### Crystals that contain tellurium: locating a target effective electron mass

Given 12 crystals that contain tellurium, we look for one whose effective electron mass equals 0.355 mₑ within 0.010 mₑ, calculating candidates one by one with r2SCAN+D3(BJ) in VASP. The geometries used here come from an earlier relaxation with PBE+D3(BJ). For each candidate, the minimum direct gap from earlier calculations is:

\begin{tabular}{lrr}
\hline
candidate & structure & minimum direct gap (eV) \\
\hline
Al2Ga5InTe8 & P3m1 & 1.022 \\
BiSbTeSe2 & R3m & 0.568 \\
In8TeSe6S & R3m & 0.718 \\
Sb6Te6Se2S & Cm & 0.388 \\
CdPTe3 & C2/m & 0.792 \\
Al4Te2SeS & P3m1 & 1.828 \\
Bi4Te3Se3 & P2/m & 0.415 \\
Ga4TeSe3 & P3m1 & 0.856 \\
TeSe5 & C2 & 0.569 \\
InTe & R3m & 0.629 \\
Bi2Sb4Te3Se6 & C2/m & 0.506 \\
HgPbTeSe & P6\_3mc & 0.740 \\
\hline
\end{tabular}

Among crystals that contain tellurium, a larger minimum direct gap mostly goes with a larger effective electron mass, according to earlier results. The search uses this rule.

The first run concerns BiSbTeSe2 and gives 0.146 mₑ.

This is too low, so a crystal with a larger minimum direct gap is tried next: Al2Ga5InTe8, whose minimum direct gap is 1.022 eV. It gives 0.363 mₑ.

Since this agrees with the target 0.355 mₑ, the crystal sought has been found.